Finding the strain along [1-100] under uniaxial stress that gives Co (hcp) a set density

Which strain along [1-100] under uniaxial stress gives Co (hcp) a density of 9.49 g/cm³, within 0.01 g/cm³? Runs with PBEsol in VASP 6.6.1 settle it. No setting other than -2.4, -1.6, -0.8 and 0 % can be run.

Starting point: -1.6 %, giving 9.55 g/cm³. The current result is too high. Because stretching a crystal usually lowers its density, the step goes to -0.8 %. It gives 9.52 g/cm³. A linear estimate based on the last two runs gives about 0.00 %. The closest setting available is 0 %, with 9.49 g/cm³. The result is close enough to 9.49 g/cm³, and the search ends here.

Below are the runs described above, in order of execution.

```
strain (%)  density (g/cm³)
-1.6                   9.55
-0.8                   9.52
0                      9.49
```